### Picking a crystal by shear modulus among crystals that contain molybdenum

Here's a search through 11 crystals that contain molybdenum for a shear modulus of 95.54 GPa (tolerance 5.00 GPa). Each shear modulus is a PET-OMat-S calculation in UPET, done one candidate at a time.

Here is the mean nearest-neighbour distance for each candidate, taken from earlier calculations:

| candidate | mean nearest-neighbour distance (Å) |
|---|---|
| Zr2TaMoC4 (C2/m) | 2.254 |
| TiAl3Ni3Mo (R3m) | 2.489 |
| TaVMo8Si3Ge3 (C2) | 2.547 |
| AgMo (P4/mmm) | 2.665 |
| VNi4Mo (C2/m) | 2.518 |
| CoCuAgMo (F-43m) | 2.616 |
| TaNbMo2 (Imm2) | 2.761 |
| Ni4ReMo (C2/m) | 2.539 |
| HfMo2N3 (C2/m) | 2.189 |
| NiMo (P4/mmm) | 2.616 |
| TiTaW5Mo (R3m) | 2.736 |

Among crystals that contain molybdenum, the earlier data show mean nearest-neighbour distance and shear modulus mostly moving in opposite directions: a larger mean nearest-neighbour distance usually means a lower shear modulus. The choice of candidates follows that.

First up: TiTaW5Mo, with a shear modulus of 83.97 GPa. Since the result is below the target, I picked a crystal with a smaller mean nearest-neighbour distance, AgMo with 2.665 Å, and got 45.39 GPa. AgMo went in the opposite direction to what the mean nearest-neighbour distance suggested, so the mean nearest-neighbour distance is only a rough guide. Since the result is below the target, I picked a crystal with a smaller mean nearest-neighbour distance, VNi4Mo with 2.518 Å, and got 92.61 GPa. This one meets the target of 95.54 GPa, so the search ends here after three runs.